Target: a lattice parameter a of 3.177 Å for MoP (WC type), within 0.002 Å. Setting varied: pressure. Each run is calculated with LDA in Quantum ESPRESSO 7.5. Only the settings 0, 2.5, 5 and 10 GPa are supported for runs.

Starting at 0 GPa, the run returns 3.190 Å. The current value is too high. Since pressure usually shortens the lattice parameters, the next run uses 2.5 GPa, which gives 3.177 Å. The result matches the target 3.177 Å within the tolerance, so no further runs are needed.